At which share of Nb replaced by Ta does the lattice parameter c of NbN (NiAs type) reach 5.6055 Å, to within 0.0030 Å? Calculations with r2SCAN+D3(BJ)+SOC in the unnamed code are used to find out. A run may be requested at 0, 12.5, 62.5, 87.5 and 100 %, but not at any other setting.

We begin at 0 %, which gives 5.5572 Å. With the first run already at an end of the range and its value too low, there was just one direction left to go. Moving that way to 12.5 % gave 5.5631 Å. That was a move in the right direction, though not a large enough one. Going further, to 87.5 %, gives 5.6048 Å. This is within the tolerance of the target, and the search is complete.